### Exercise: the pressure that gives Al3B4N7 (Cm) a chosen change in volume per atom

Exercise: at which pressure does the change in volume per atom of Al3B4N7 (Cm) reach -7.9 %, within 0.4 %? Calculations with r2SCAN+rVV10 in VASP 6.6.1 answer this. Runs are possible only at 2, 4, 6 and 8 GPa.

The first run, at 8 GPa, gives -13.0 %. Too low already at the end setting: this leaves only the settings on one side. Trying 6 GPa next gives -10.8 %. By a straight line through the last two runs, the target lies at about 3.4 GPa. Running 4 GPa, the closest available, yields -8.1 %. This matches -7.9 % within the tolerance, which ends the search.